My goal was a volume per atom of 13.818 Å³ for Ba2ZnWO6 (Fm-3m), within 0.040 Å³, by adjusting the pressure. I did the calculations in UPET at the PET-OMat-S level. I can't choose the setting freely. The runs can be done at 0, 2, 4 and 8 GPa and at no other values.

The first calculation was at 0 GPa. It came out at 14.065 Å³. The value so far was too high. Since pressure lowers the volume per atom, I knew which side to go to, and the next run at 4 GPa gave 13.639 Å³.

A linear estimate from the two latest runs gives about 2.3 GPa. The nearest available setting is 2 GPa, and there the result was 13.841 Å³. This is close enough to 13.818 Å³, and the search ended with that run.